At what thickness of a film with (110) faces does the mean nearest-neighbour distance of InAs (zinc blende) come to 2.5922 Å (within 0.0020 Å)? To find out, we ran PET-MAD-S 1.6 calculations in UPET. Runs can only be done at the following settings: 4.4, 8.8, 13.1 and 17.5 Å.

Our first run is at 13.1 Å, with a result of 2.6226 Å.

The value is too high, but one run does not show the direction. We try 4.4 Å next and get 2.5926 Å. This is close enough to the target of 2.5922 Å, which ends the search after two runs.